The task is to find, among 16 crystals that contain indium, a crystal whose band gap is 2.232 eV, to within 0.100 eV. Each candidate is calculated in turn with PBE in FLEUR MaX-R8.1. These calculations start from structures that had been relaxed with LDA, not with the method used for the values themselves.

We start from the mean atomic mass, which is known for all candidates. It is listed here:

```
candidate    structure  mean atomic mass (u)
YSc2InO6            R3                  39.0
Ga5InAs3P3        P3m1                  65.1
InCoCuPd         F-43m                  85.9
Al2InN3           P3m1                  35.1
Ga5InSb3As3       P3m1                  87.8
GaInO3             R3c                  46.5
In4Au3          I4/mmm                 150.0
ScInO3             R3c                  41.6
InBiTeO2          I4mm                  96.7
Y3In5N8           Cmm2                  59.6
YSc4InN6          Cmmm                  39.0
In2Pt8Se        P4/mmm                 169.9
Al2InAs3          P3m1                  65.6
Ga3InO6             R3                  42.0
Sc2AlIn3N6        C2/m                  45.4
Al5InN6          P-3m1                  27.8
```

Earlier results for crystals that contain indium show that those with a higher mean atomic mass mostly have a smaller band gap, and this guides the choice of candidates. For the first candidate, InCoCuPd, the band gap is 0.000 eV. As the value falls short of the target, a crystal with a lower mean atomic mass is chosen next. This is Al5InN6, at 27.8 u, and the result is 3.207 eV. A linear estimate from the two most recent results suggests a mean atomic mass of roughly 45.5 u. The closest candidate left is Sc2AlIn3N6, at 45.4 u, which yields 2.253 eV. This crystal therefore meets the target, and the search stops after three runs.